## Finding a crystal with a given effective electron mass among crystals of space group P4/mmm

Using PBE in FLEUR, we look for a crystal with an effective electron mass of 0.107 mₑ, within 0.020 mₑ, among 10 crystals of space group P4/mmm. The candidates are calculated one by one. Before these calculations, all structures were relaxed with PBEsol. For each candidate, the minimum direct gap is known from earlier calculations, as shown in the table.

| candidate | minimum direct gap (eV) |
|---|---|
| SrLi4Se2Br2 | 2.7 |
| LuYSc2O6 | 2.5 |
| YAlN2 | 0.5 |
| Sc2AlInN4 | 0.9 |
| LiGaO2 | 1.2 |
| CsRbCl2 | 5.1 |
| Tl2IBr | 1.6 |
| LuBi2ClO4 | 1.6 |
| KHf2BiO6 | 2.8 |
| YHF2 | 4.2 |

Earlier results tell us something useful here: among crystals of space group P4/mmm, the effective electron mass is mostly larger when the minimum direct gap is larger. The choice of candidates follows this trend. Starting with SrLi4Se2Br2, we get an effective electron mass of 0.663 mₑ. The result is above the target. We therefore pick a crystal with a smaller minimum direct gap, LiGaO2 (1.2 eV), and get 0.176 mₑ. A straight line through the last two results puts the target at a minimum direct gap of about 1.0 eV. Of the remaining candidates, Sc2AlInN4 (0.9 eV) comes nearest, and it gives 0.292 mₑ. The result for Sc2AlInN4 is further off, although the rule of thumb said otherwise. This shows that the minimum direct gap does not tell the whole story. We go on. Since we are above the target, we move to a smaller minimum direct gap and try YAlN2, with a minimum direct gap of 0.5 eV. This gives 0.095 mₑ. We are within the tolerance now, so the search stops here with this crystal after four runs.